The biaxial strain in the (11-20) plane at which CoCu2Pt3 (P3m1) reaches a desired mean nearest-neighbour distance

This search asks which biaxial strain in the (11-20) plane gives CoCu2Pt3 (P3m1) a mean nearest-neighbour distance of 2.542 Å, to within 0.006 Å. Each step is an EAM calculation in LAMMPS. We can compute the crystal only at -4.5, -3, -1.5 and 0 %.

A first calculation at 0 % yields 2.582 Å. The current value is too high. It is known that stretching a crystal usually moves its atoms apart, so the search shifts to -3 % and finds 2.504 Å. A linear estimate places the target around -1.5 %. We take the nearest setting, -1.5 %, and obtain 2.543 Å. At -1.5 %, the result of 2.543 Å lies within the tolerance, and the search ends after three runs.